Which of the crystals that contain magnesium comes closest to a target band gap

Which of these 13 crystals that contain magnesium has a band gap of 2.681 eV, give or take 0.200 eV? One candidate at a time, r2SCAN+D4 calculations in VASP 6.6.1 answer that. All calculations start from structures already relaxed with PBE.

Below is the mean atomic mass of each candidate, which is known in advance.

| candidate | structure | mean atomic mass (u) |
|---|---|---|
| Mg14CdSb | P-6m2 | 35.90 |
| MgZnO2 | Pmc2_1 | 30.42 |
| MgO | zinc blende | 20.15 |
| MgAu | CsCl type | 110.64 |
| Mg2As2O7 | C2/m | 28.22 |
| Mg14GaSb | P-6m2 | 33.23 |
| BaMgC2O6 | R-3c | 28.17 |
| MgO | P4_2/mnm | 20.15 |
| MgZnO2 | Pmn2_1 | 30.42 |
| LiMgAlF6 | P-31c | 19.14 |
| Mg3ZnO4 | P3m1 | 25.29 |
| MgZnCd2O4 | P3m1 | 47.31 |
| MgZn4SeS4 | R3m | 49.30 |

To pick the next candidate, it helps that earlier results for crystals that contain magnesium show the band gap mostly falling as the mean atomic mass rises: a higher mean atomic mass tends to mean a smaller band gap.

I began with MgO (P4_2/mnm) and got a band gap of 3.982 eV. Since the result is above the target, I picked Mg14GaSb, with a higher mean atomic mass of 33.23 u, and got 0.000 eV. The last two results, joined by a straight line, reach the target at a mean atomic mass of about 24.42 u. So next is Mg3ZnO4, with 25.29 u, giving 2.597 eV. Close enough: this is the crystal that was wanted.